Among 8 crystals of space group I4/mmm, I look for one whose volume per atom is 19.3 Å³ within 0.5 Å³. Each candidate gets its own r2SCAN calculation in VASP. The table below lists the mean atomic mass of each candidate, which is already known.

| candidate | mean atomic mass (u) |
|---|---|
| TiAl2W | 71 |
| Sn4PbSe5 | 108 |
| SrRh2Ge2 | 88 |
| Mg2Bi | 86 |
| V2Al | 43 |
| KAu2BN2 | 79 |
| Co5Ni4 | 59 |
| SrP2 | 50 |

In earlier results for crystals of space group I4/mmm, the volume per atom was mostly larger when the mean atomic mass was higher. This guides the search.

The first candidate is Sn4PbSe5, with a volume per atom of 27.7 Å³.

That is too high, so I take a crystal with a lower mean atomic mass next: KAu2BN2, whose mean atomic mass is 79 u. It gives 15.5 Å³.

A linear estimate from the last two results gives a mean atomic mass of roughly 88 u. The closest remaining candidate is SrRh2Ge2 (88 u), which yields 19.1 Å³.

That matches the target of 19.3 Å³ within the tolerance, and I stop after three runs.